### Tuning the mean nearest-neighbour distance of Sb2Te2S (single layer) by biaxial strain in its plane

The question was at which biaxial strain in its plane the mean nearest-neighbour distance of Sb2Te2S (single layer) reaches 2.9011 Å, within 0.0008 Å. We answered it with PET-OMat-S+D3(BJ) calculations in UPET. The possible settings were -0.75, 0, +0.75 and +1.5 %, and runs were restricted to these.

At -0.75 %, the first calculation gave 2.8916 Å.

Because stretching a crystal usually moves its atoms apart and the last result was too low, the next setting followed directly: +0.75 %. Its run gave 2.9016 Å. That result met the target of 2.9011 Å, and no further runs were made.